Task: find which of 9 crystals of space group I4/mcm has a maximum zone-centre phonon frequency without LO shift of 158.3 cm⁻¹, within 20.0 cm⁻¹. Maximum zone-centre phonon frequency without LO shift is calculated one candidate at a time with PBE in GPAW 26.7.0.

Earlier calculations provide the following mean nearest-neighbour distances for the candidates.

| candidate | mean nearest-neighbour distance (Å) |
|---|---|
| RbInTe2 | 3.0804 |
| NaInTe2 | 3.0268 |
| AlTlH4 | 1.9138 |
| CdPbTe2 | 3.0400 |
| Ga2Pd | 2.6719 |
| InSe | 2.8411 |
| YAlO3 | 1.9804 |
| LiInTe2 | 2.9961 |
| SrTiO3 | 2.1144 |

Among crystals of space group I4/mcm, a larger mean nearest-neighbour distance has mostly gone with a lower maximum zone-centre phonon frequency without LO shift in earlier results. The search uses this to choose candidates. First run: Ga2Pd, giving 233.0 cm⁻¹. InSe follows, chosen for its larger mean nearest-neighbour distance of 2.8411 Å. Result: 219.3 cm⁻¹. The result is above target. Next is NaInTe2, with a larger mean nearest-neighbour distance of 3.0268 Å, giving 181.5 cm⁻¹. The value is too high. CdPbTe2, whose mean nearest-neighbour distance is larger at 3.0400 Å, gives 149.9 cm⁻¹. With this result inside the tolerance, this crystal is the answer. The search ends.